**Which biaxial strain in the (001) plane yields the wanted volume per atom in SrCaTiO4 (I4mm)**

The goal is the biaxial strain in the (001) plane at which SrCaTiO4 (I4mm) has a volume per atom of 13.16 Å³, to within 0.03 Å³. Each run uses PBE in VASP. The available settings are -3, -2, -1 and 0 %. No others can be computed.

Start at 0 %. This gives 13.34 Å³. The result is too high, and stretching a crystal usually gives it more volume. So -2 % is the next setting. It yields 13.00 Å³. A straight line through the last two results points to -1.1 %. The nearest setting we can use is -1 %. It gives 13.17 Å³. That is within the tolerance, so no further run is needed. Total: three runs.

The following table gathers the runs above in the order made.

```
strain (%)  volume per atom (Å³)
0                          13.34
-2                         13.00
-1                         13.17
```